Locating a target lattice parameter c for AlB5PN5 (P3m1) by scanning the pressure

This work finds, by PBE+D3(BJ) calculations with VASP 6.6.1, the pressure for which the lattice parameter c of AlB5PN5 (P3m1) equals 16.84 Å to within 0.10 Å. The accessible settings are limited to 0, 2, 4, 6 and 8 GPa.

The first run, at 2 GPa, gives 18.57 Å.

Physical reasoning sets the next step: pressure usually shortens the lattice parameters. As the value is too high, the search continues at 6 GPa and obtains 17.12 Å.

Moving further in the same direction, we run at 8 GPa and obtain 16.79 Å.

This lies within the tolerance of the target, so the search ends after three runs.